Target: a volume per atom of 10.495 Å³, within 0.040 Å³, for Mg2ZnCdO4 (P4/mmm). Setting varied: biaxial strain in the (001) plane. Method: PBEsol in Quantum ESPRESSO 7.5. Calculations are available only at -3, -1.5, 0, +1.5 and +3 %.

The first run, at +1.5 %, gives 10.835 Å³. So far the result is too high. Because stretching a crystal usually gives it more volume, the search moves to 0 %. The result there is 10.654 Å³. Drawing a straight line through the last two points puts the target near -1.3 %. At -1.5 %, the nearest available setting, the value is 10.482 Å³. That result meets the target of 10.495 Å³ within the tolerance. The search stops after three runs.